Using VASP with HSE06, we calculate the ionisation energy of 12 sheets that contain tellurium one by one until one comes to 5.236 eV, within 0.020 eV. All crystals entered the calculations in structures previously relaxed with r2SCAN+D3(BJ).

Below is the band gap of each candidate, as obtained in earlier calculations.

| candidate | form | band gap (eV) |
|---|---|---|
| BiSbTe2Se | 2 layers | 0.8 |
| Bi2Te2S | 2 layers | 1.1 |
| MoTeSe | 2 layers | 1.6 |
| Bi4Sb2Te9 | 2 layers | 0.9 |
| CrGeTe3 | single layer | 1.0 |
| Bi2Te3 | single layer | 1.4 |
| ThTe3 | 2 layers | 1.3 |
| CrSiTe3 | single layer | 1.0 |
| Sb2TeSe2 | 2 layers | 0.6 |
| Sb6Te7Se2 | single layer | 1.0 |
| Sb2Te3 | 3 layers | 0.6 |
| InTe | single layer | 2.2 |

For sheets that contain tellurium, earlier results link a larger band gap to a higher ionisation energy in most cases. Candidates are picked with this in mind. We begin with CrSiTe3, which gives 5.321 eV. To bring the value down, the next candidate has a smaller band gap. This is Bi4Sb2Te9 at 0.9 eV, giving 5.228 eV. The result is close enough to 5.236 eV, and this crystal completes the search.